# Search for the biaxial strain in the (010) plane that gives TiTa2NbC4 (Cm) the wanted volume per atom

Here the question is at what biaxial strain in the (010) plane the volume per atom of TiTa2NbC4 (Cm) comes to 11.24 Å³ within 0.05 Å³, and it is answered by PBE calculations run in SIESTA. Runs are restricted to -3, -1.5, 0, +1.5 and +3 %.

The search begins at 0 %, where the result is 11.01 Å³. The value obtained so far is too low. Since stretching a crystal usually gives it more volume, the next run uses +1.5 %, which gives 11.25 Å³. This lies within the tolerance, so the search ends here. Between the runs, interpolation gives about +1.44 % as the setting for exactly 11.24 Å³.